Here is our question. At which biaxial strain in the (0001) plane does the in-plane stress of GaInN2 (P3m1) reach 4.1 GPa, within 0.4 GPa? We answer it with PET-OMAD-S calculations in UPET 0.3.1. Only the following settings can be chosen for a run: -1.5, -0.75, +0.75 and +1.5 %.

Let us start with -0.75 %. The result is -2.3 GPa.
The current value is too low. Here the physics helps, since more stretching needs more tensile stress. The next setting is therefore +0.75 %. It gives 2.1 GPa.
A straight line through the two latest points crosses the target at roughly +1.43 %. So we go to +1.5 %, the nearest setting. This gives 4.1 GPa.
We have hit the target within the tolerance. The search is over.